## Adjusting the biaxial strain in the (001) plane to bring SiGe (P2_1/m) to a target density

At what biaxial strain in the (001) plane does the density of SiGe (P2_1/m) reach 3.897 g/cm³, within 0.010 g/cm³? To be settled by MACE-MPA-0 calculations in MACE. The available settings are -2, -1, 0, +1 and +2 %. No runs are possible between or beyond them.

Starting at 0 % gives 3.848 g/cm³. As the value is too low and stretching a crystal usually lowers its density, the search moves to -2 %. This gives 3.953 g/cm³.

A straight line through the last two runs reaches the target at about -0.9 %. Nearest available setting is -1 %, which gives 3.901 g/cm³. That meets the target of 3.897 g/cm³ within tolerance. No further runs needed.